# Search over strain along [0001] under uniaxial stress for a target volume per atom of SiSn2C (P3m1)

Runs with PBE in VASP were carried out on SiSn2C (P3m1) to find the strain along [0001] under uniaxial stress that gives a volume per atom of 22.231 Å³, within 0.020 Å³. Calculations can be carried out only at the following settings: -1.2, 0, +1.2 and +2.4 %.

A first run was made at 0 %, giving 21.950 Å³.

It is known that stretching a crystal usually gives it more volume. As the current value is too low, +2.4 % is chosen for the next run, and a value of 22.234 Å³ is obtained. The tolerance is met, so the search is ended here.